**A crystal with a chosen formation energy from among crystals that contain cadmium**

Using SIESTA 5.4.2 with vdW-DF-C09, we calculate the formation energy of 14 crystals that contain cadmium, one at a time, until one reaches −0.4544 eV/atom within 0.0600 eV/atom.

The candidates and their known mean atomic mass are as follows.

| candidate | mean atomic mass (u) |
|---|---|
| Cd3Sn5S8 (Fmm2) | 74.20 |
| CdNiO4 (Amm2) | 39.18 |
| MgCdH4O4 (C2/m) | 20.47 |
| Zn2CdSnO4 (Pm) | 53.23 |
| CdH2O2 (P-3m1) | 29.28 |
| CdGe4S5 (I4/mmm) | 56.32 |
| InCd2Ag (F-43m) | 111.88 |
| Cd3SbAs (Pm-3m) | 106.78 |
| Zn2CdO3 (P3m1) | 48.53 |
| Cd4HgTe5 (Cm) | 128.82 |
| CdSn5O6 (P4mm) | 66.83 |
| Ca4ZnCdN4 (Cmmm) | 39.41 |
| Cd4HgSe5 (Cm) | 104.51 |
| MgZn2CdO4 (Pm) | 41.43 |

We are guided by a trend from earlier results for crystals that contain cadmium: a higher mean atomic mass mostly comes with a higher formation energy. We start with Cd4HgTe5, which gives −0.1943 eV/atom. The value is above the target. The next candidate should have a lower mean atomic mass. InCd2Ag has 111.88 u, and it gives 0.0605 eV/atom. For InCd2Ag, the value went the wrong way despite its mean atomic mass, which shows that other factors matter too. The search goes on. To bring the value down, the search moves to a lower mean atomic mass and takes Cd4HgSe5 (104.51 u), which gives −0.4322 eV/atom. With this result the crystal meets the target of −0.4544 eV/atom, and we stop after three runs.